The question for Sc3GaN4 (Pmm2) is at which pressure its minimum direct gap reaches 1.287 eV, within 0.010 eV. I am answering it with LDA calculations in GPAW 26.7.0. The crystal structures used here had already been relaxed with PBE before I ran these calculations. My runs are restricted to 0, 2, 4 and 8 GPa.

At 0 GPa I get 1.233 eV. First run: extreme setting, value too low. Remaining settings lie on one side. Run at 4 GPa gives 1.347 eV. A straight line through the last two runs reaches the target at about 1.9 GPa. The nearest available setting is 2 GPa, which gives 1.292 eV. Since this is within the tolerance, no further runs were needed.

Below is the full list of my runs up to this point, given in the order I ran them.

<table>
<tr><th>pressure (GPa)</th><th>minimum direct gap (eV)</th></tr>
<tr><td>0</td><td>1.233</td></tr>
<tr><td>4</td><td>1.347</td></tr>
<tr><td>2</td><td>1.292</td></tr>
</table>